We look for the strain along [010] under uniaxial stress that brings the density of states near the Fermi level of TiAl2CoNi2 (Amm2) to 0.597 states/eV per atom, within 0.005 states/eV per atom, using PBEsol calculations in SIESTA. The crystal structures were relaxed beforehand with r2SCAN. Runs are possible only at the following settings: -1.6, -0.8, 0, +0.8 and +1.6 %.

The first run, at 0 %, gives 0.636 states/eV per atom. The result exceeds the target. A second run, at −1.6 %, shows the direction and gives 0.598 states/eV per atom. That is within the tolerance. The search stops here, after two runs.